**Finding the biaxial strain in the (001) plane that gives GeSnSe2 (Pmc2_1) the wanted band gap**

The question is simple to state: what biaxial strain in the (001) plane gives GeSnSe2 (Pmc2_1) a band gap of 1.034 eV, to within 0.007 eV? Calculations with HSE06@PBE in GPAW provide the answer. The crystal structures used here had already been relaxed with rev-vdW-DF2. I can only run the calculation at the following settings: -0.5, 0, +0.5 and +1 %.

I start with a run at 0 % and obtain 1.125 eV. The value so far is too high, but I do not yet know which way to go. A second run at +1 % gives 1.183 eV.

That moved the value away from the target, so I turn around and go to -0.5 %, which gives 1.037 eV. With this I have reached 1.034 eV within the tolerance, after three runs in all.

Here, in the order in which I made them, are all the runs discussed so far.

```
strain (%)  band gap (eV)
0                   1.125
1                   1.183
-0.5                1.037
```